A target density of 4.193 g/cm³ for Mg5HgTe2Se3S (Cm), within 0.008 g/cm³, is approached by varying the biaxial strain in the (100) plane, with each run computed using PBEsol in VASP. Runs could be performed at -2.4, -1.2, 0, +1.2 and +2.4 % only.

A value of 4.170 g/cm³ results from the initial calculation at 0 %. The value obtained so far was too low. Since stretching a crystal usually lowers its density, the search was moved to -2.4 %, where 4.256 g/cm³ was obtained. From a straight line through the two most recent results, the target is expected at about -0.6 %. At -1.2 %, the nearest available setting, 4.212 g/cm³ is obtained. No setting meets the tolerance. The neighbouring settings -1.2 % and 0 % give results either side of the target of 4.193 g/cm³, but neither lies close enough. The nearer is -1.2 %, with 4.212 g/cm³, and a straight line between the two results reaches 4.193 g/cm³ at about -0.7 %.